Looking for the biaxial strain in the (001) plane that gives ScAl2GaN4 (P-42m) a band gap of 4.21 eV (within 0.01 eV). Using HSE06 in VASP. Relaxation was done separately, with PBEsol. Settings are limited to 0, +1.2, +2.4 and +3.6 %. Other values cannot be run.

Initial setting 0 %. Got 4.35 eV. The value from the first run was too high. That run was already at an end of the available settings. So the search moves to the one side left. Next is +2.4 %, with 4.21 eV. This meets the target of 4.21 eV. Done after two runs.